# Locating a target uniaxial stress for In2Au (antifluorite) by scanning the strain along [001] under uniaxial stress

This work finds, by PBE calculations with GPAW, the strain along [001] under uniaxial stress for which the uniaxial stress of In2Au (antifluorite) equals −0.372 GPa to within 0.040 GPa. The accessible settings are limited to -1, -0.5, +0.5 and +1 %.

Initially, at −0.5 %, the value is −0.185 GPa. At this stage the result is too high. It is known that more stretching needs more tensile stress. The search therefore moves to −1 %, which yields −0.387 GPa. Since this matches the target of −0.372 GPa within the tolerance, no further runs are needed.